The question is which strain along [110] under uniaxial stress brings the density of Y2InPdSn4 (P4/mmm) to 7.567 g/cm³, within 0.007 g/cm³. Each run uses PET-OMat-S in UPET. Only the settings -3, -1.5, 0, +1.5 and +3 % are available for runs.

Starting at +1.5 % gives 7.488 g/cm³. The value so far is too low. Since stretching a crystal usually lowers its density, the next run uses 0 %, which gives 7.524 g/cm³. The last two runs, joined by a straight line, point to about −1.8 %. −1.5 % is the closest available and gives 7.564 g/cm³. That is close enough to 7.567 g/cm³, within tolerance, so no further run is made.